**Progress report: biaxial strain in the (10-10) plane and the band gap of Si5SnC6 (P3m1)**

My target is a band gap of 0.58 eV for Si5SnC6 (P3m1), with a tolerance of 0.03 eV. I vary the biaxial strain in the (10-10) plane and calculate each setting with PBEsol in GPAW. I can only run calculations at the following settings: -3.6, -2.4, -1.2 and 0 %.

At 0 % I get 0.68 eV. Since the first value, taken at one end of the available settings, was too high, the remaining candidates all lie on a single side. Next comes -1.2 %, and it gives 0.53 eV. The search stops here without success. Between the neighbouring settings -1.2 % and 0 %, the result passes the target of 0.58 eV, but neither of them comes within the tolerance. Of the two, -1.2 % is closer, giving 0.53 eV. Linear interpolation between their results puts the target at about -0.8 %.